### Screening films with (001) faces by ionisation energy

The question is which of 12 films with (001) faces has an ionisation energy of 6.959 eV, within 0.100 eV. We calculate the ionisation energy one candidate at a time, with PBEsol in GPAW.

Earlier calculations give the band gap of each candidate, as listed below.

| candidate | crystal structure | film | band gap (eV) |
|---|---|---|---|
| BaCl2(001) | Pnma | 14.0 Å | 5.1 |
| Sr3Pb2S5(001) | – | 15 Å, Pb at the surface | 1.2 |
| KNaTe(001) | Pnma | 4.6 Å | 1.9 |
| SrCuO2(001) | Cmcm | 3.9 Å | 0.4 |
| Na2SO4(001) | Fddd | 15.4 Å | 4.9 |
| ZrO2(001) | P4_2/mnm | 4.9 Å | 2.5 |
| NaBr(001) | rock salt | 5.9 Å | 4.4 |
| HfO2(001) | Pbca | 5.0 Å | 3.1 |
| KBrO4(001) | I4_1/a | 9.8 Å | 3.2 |
| CaSe(001) | rock salt | 11.8 Å | 2.1 |
| RuSe2(001) | Pa-3 | 8.9 Å | 0.6 |
| BaTiAg2Se4(001) | I222 | 4.2 Å | 1.6 |

For films with (001) faces, earlier results suggest that where the band gap is larger, the ionisation energy is mostly higher as well. That points us toward the next candidate.

The first candidate is NaBr(001), and its ionisation energy comes out as 6.534 eV. That is too low, so we turn to a crystal with a larger band gap: Na2SO4(001), whose band gap is 4.9 eV. It gives 7.005 eV. With this crystal the target of 6.959 eV is met, and the search ends after two runs.